Crystals of space group R-3m that contain nickel selected by their degree of spin polarisation near the Fermi level

Using r2SCAN in VASP, we calculate the degree of spin polarisation near the Fermi level of 8 crystals of space group R-3m that contain nickel one at a time until one reaches 75 %, within 2 %. For each candidate, the table below lists the volume per atom obtained in earlier calculations.

<table>
<tr><th>candidate</th><th>volume per atom (Å³)</th></tr>
<tr><td>LiNiO2</td><td>8.3</td></tr>
<tr><td>NiPt</td><td>13.4</td></tr>
<tr><td>NiPd</td><td>13.2</td></tr>
<tr><td>NaNiO2</td><td>9.7</td></tr>
<tr><td>NiAg</td><td>13.9</td></tr>
<tr><td>Co2Ni2Pd</td><td>11.7</td></tr>
<tr><td>CoNi3</td><td>10.6</td></tr>
<tr><td>FeNi</td><td>11.2</td></tr>
</table>

Earlier results give a useful pointer here: among crystals of space group R-3m that contain nickel, those with a larger volume per atom tend, in most cases, to have a lower degree of spin polarisation near the Fermi level.

Starting with NiPd, we obtain a degree of spin polarisation near the Fermi level of 50 %. Since the value is too low, we move to a crystal with a smaller volume per atom, namely CoNi3 at 10.6 Å³. Its result is 74 %. Since this result falls within the tolerance, this is the crystal that was sought, found after two runs.